## Which of the crystals of space group P4/mmm that contain nickel reaches the wanted mean nearest-neighbour distance

Which of 13 crystals of space group P4/mmm that contain nickel reaches a mean nearest-neighbour distance of 2.51 Å, within 0.02 Å? To answer this, the mean nearest-neighbour distance is computed with PBE in Quantum ESPRESSO for one candidate at a time.

For all candidates the mean atomic mass is known in advance, as the following table shows.

```
candidate  mean atomic mass (u)
KNiF3                        31
Mn2CdNi                      70
GaFe2NiN                     51
NiCu                         61
Al2NiRh                      54
Mg2NiAu                      76
Ni3PdSi8                     42
FeNiAu2                     127
Al3Ni9C                      48
In3Ni9C                      68
MnFeNi6                      58
Ga3Ni9C                      58
BeFeNi2                      46
```

Since, among crystals of space group P4/mmm that contain nickel, the mean nearest-neighbour distance has mostly been larger where the mean atomic mass is higher, the workflow takes this into account when choosing the next candidate.

1. For Mg2NiAu, the first crystal calculated, the mean nearest-neighbour distance is 2.77 Å.
2. Since the result lies above the target, a crystal with a lower mean atomic mass is taken next: Al3Ni9C, at 48 u, which gives 2.24 Å.
3. A straight line through the last two results puts the target at a mean atomic mass of about 62 u. Of the remaining candidates, NiCu comes closest with 61 u, and it gives 2.51 Å.

The result matches the target of 2.51 Å within the tolerance, so the search stops with this crystal.